## A crystal with the target volume per atom among crystals of four elements

The aim of this search is a volume per atom of 14.018 Å³ within 0.300 Å³ among 12 crystals of four elements. The volume per atom of each candidate was calculated individually with SevenNet-l3i5 in SevenNet. I used the already known mean atomic masses of the candidates, collected in the following table.

```
candidate	structure	mean atomic mass (u)
ZrHfPb2O6	I4mm	78.01
Ca2AlBiO6	Fm-3m	41.21
CoRuSiGe	P2_1	65.18
AlGa3Ag4Te8	C2	105.53
Ba2NbInO6	Fm-3m	57.84
Zn4AlInO7	P6_3/mmc	39.64
LuMgScGe2	Cmmm	77.90
Ba2CoMoO6	Fm-3m	52.55
HfTiCN	P4/mmm	63.09
NaAgPdH4	I-4m2	34.47
Mn2Cu2BiAs	P4mm	86.81
Na3LiB4O8	P1	15.45
```

Among crystals of four elements, a higher mean atomic mass has mostly gone with a larger volume per atom in earlier results, and I chose candidates accordingly.

The volume per atom of AlGa3Ag4Te8, the first candidate, is 31.694 Å³. Because this is too high, I picked NaAgPdH4 next, with a lower mean atomic mass (34.47 u). The calculation yields 11.848 Å³. Drawing a straight line through the two most recent results gives a mean atomic mass of roughly 42.24 u. I therefore calculated Ca2AlBiO6 (41.21 u), the nearest candidate left, and obtained 12.552 Å³. A straight line through the last two results puts the target at a mean atomic mass of about 55.25 u. Of the remaining candidates, Ba2NbInO6 comes nearest (57.84 u), and it gives 14.916 Å³. A linear estimate from the last two points gives a mean atomic mass of about 51.52 u, so I chose Ba2CoMoO6, whose mean atomic mass of 52.55 u is the nearest among the remaining candidates. This gives 13.810 Å³. That is within the tolerance of the target, and I stopped the search at this crystal.